Using VASP 6.6.1 and r2SCAN, we sought the biaxial strain in the (001) plane at which the band gap of LaAl2BiO6 (P4_2/mcm) comes to 3.195 eV, with a tolerance of 0.010 eV. Runs are available only at -3, -2, -1 and 0 %.

The run at 0 % comes first and gives 3.398 eV. Since the first run was already at an end of the range and came out too high, all remaining settings lie on one side. -2 % is next and gives 3.269 eV. A linear estimate from the last two runs puts the target at about -3.1 %, so we run the closest setting, -3 %, and get 3.191 eV. The result is within tolerance, which ends the search after three runs.